We seek the strain along [010] under uniaxial stress at which ZnSn5O6 (Pmm2) has a transverse strain of 0.693 %. A deviation of 0.100 % is accepted. The transverse strain is calculated with PBE+D3(BJ), using GPAW. Only the settings -2, -1, +1 and +2 % can be computed. Values between them are not available.

At +1 %, the starting point, the value is -0.444 %. So far the result is too low. It is known that a crystal that is stretched in one direction usually shrinks across it. The search therefore moves to -1 %. The value there is 0.463 %. This moved toward the target but stopped short. A run further along, at -2 %, gives 0.946 %. The target of 0.693 % falls between the results of -2 % and -1 %, which are adjacent settings. Both miss the tolerance. We therefore report -1 % as the closest, with 0.463 %. A linear estimate gives about -1.5 % for the target.